Our aim is a crystal with a surface energy of 1.649 J/m², within 0.040 J/m², among 14 films that contain iron. We calculate candidates one after the other with CHGNet 0.3.0 in the chgnet package. The following table collects the mean nearest-neighbour distance of the candidates from earlier calculations.

| candidate | crystal structure | film | mean nearest-neighbour distance (Å) |
|---|---|---|---|
| Fe3Mo(0001) | P6_3/mmc | 8.1 Å | 2.493 |
| BaFeCoAs2(100) | I-4m2 | 7.7 Å | 2.534 |
| Fe2Si(10-10) | P-3m1 | 13.6 Å | 2.340 |
| Fe2C(001) | Pnnm | 4.2 Å | 1.900 |
| Fe3Ni(111) | Cu3Au type | 6.2 Å | 2.521 |
| FePd3(111) | Cu3Au type | 11.0 Å | 2.650 |
| FePd(110) | P4/mmm | 9.4 Å | 2.576 |
| Fe2O3(0001) | R-3c | 8.8 Å | 1.940 |
| FeB(001) | Pnma | 7.9 Å | 1.925 |
| FeNi(100) | C2/m | 16.4 Å | 2.488 |
| MnFe6(001) | C2/m | 11.3 Å | 2.403 |
| FeCoPt(11-20) | P3m1 | 4.0 Å | 2.444 |
| AlFe(110) | CsCl type | 6.2 Å | 2.486 |
| FeGe(10-10) | P6/mmm | 14.3 Å | 2.416 |

For films that contain iron, earlier results show that the surface energy mostly falls as the mean nearest-neighbour distance rises, with a larger mean nearest-neighbour distance giving a lower surface energy. This steers the search.

The search begins with Fe3Ni(111). Its surface energy is 1.120 J/m².

The result is too low, so we move to a crystal with a smaller mean nearest-neighbour distance: Fe2Si(10-10), with 2.340 Å. It gives 1.293 J/m².

A linear estimate from the last two results suggests a mean nearest-neighbour distance of roughly 1.968 Å. The closest remaining candidate is Fe2O3(0001), with 1.940 Å, whose calculation yielded 0.764 J/m².

Fe2O3(0001) does not follow the rule of thumb: its result moves away from the target. Other factors besides mean nearest-neighbour distance play a part, and we keep searching. To bring the value up, we take Fe2C(001), a crystal with a smaller mean nearest-neighbour distance of 1.900 Å. The result is 1.933 J/m².

To bring the value down, we take FeB(001), a crystal with a larger mean nearest-neighbour distance of 1.925 Å. The result is 1.661 J/m².

With this result the crystal matches 1.649 J/m², and the search stops after five runs.